For Ag3Sb (Pmm2), the volume per atom should reach 20.779 Å³, give or take 0.006 Å³. The setting varied is the strain along [001] under uniaxial stress, and each run uses optB88-vdW in CP2K. Runs are available only at the following settings: -2, -1, 0, +1 and +2 %.

A first run at +2 % yields 20.886 Å³. The value so far is too high. Since stretching a crystal usually gives it more volume, the next setting to try is +1 %, and it gives 20.848 Å³. From a straight line through the two latest results, the target should be reached at roughly −0.8 %. At −1 %, the nearest setting available, the result is 20.780 Å³. That is within the tolerance, so the search ends here.